The minimum direct gap of crystals that contain indium: a targeted search

Among 14 crystals that contain indium, we seek one whose minimum direct gap equals 1.0 eV within 0.1 eV. The minimum direct gap is computed with PBE in GPAW 26.7.0, for a single candidate per run. Before these calculations, all structures were relaxed with PBE+D3(BJ).

We already know the mean atomic mass of all candidates, as listed here.

| candidate | mean atomic mass (u) |
|---|---|
| GaInS2 (P-3m1) | 62.17 |
| ScInTeSe2 (R3m) | 89.06 |
| ScInO3 (P3m1) | 41.55 |
| Ga3InSe2S2 (Pm) | 68.26 |
| InBiTeSe2 (R3m) | 121.87 |
| GaInSeS (R3m) | 73.89 |
| GaInSeS (P-3m1) | 73.89 |
| GaIn3Se3S (P3m1) | 85.39 |
| In4Se3S (P3m1) | 91.03 |
| Ga3InSe3S (P3m1) | 74.12 |
| GaInSe2 (R3m) | 85.62 |
| In4TeSe2S (P3m1) | 97.11 |
| Ga2In2TeSe3 (Cm) | 91.70 |
| InSbPN (P3m1) | 70.39 |

The choice is guided by earlier results for crystals that contain indium. In those, crystals with a higher mean atomic mass mostly show a smaller minimum direct gap.

The first candidate is In4Se3S. Its minimum direct gap comes out as 0.4 eV. The result is below the target. We therefore choose a candidate with a lower mean atomic mass, namely GaInS2 (62.17 u), and obtain 1.0 eV. The search is complete: this is the crystal we were after, found after two runs.